Goal: find the pressure at which SiO2 (rutile) has a volume per atom of 7.74 Å³ (±0.01 Å³). All runs used PBEsol in VASP. Runs are only available at 0, 2.5, 5 and 7.5 GPa.

The first run, at 0 GPa, gives 7.87 Å³.

Pressure lowers the volume per atom. With the current value too high, that points to 5 GPa, and the run there gives 7.74 Å³. That is within the tolerance, so the search stops here.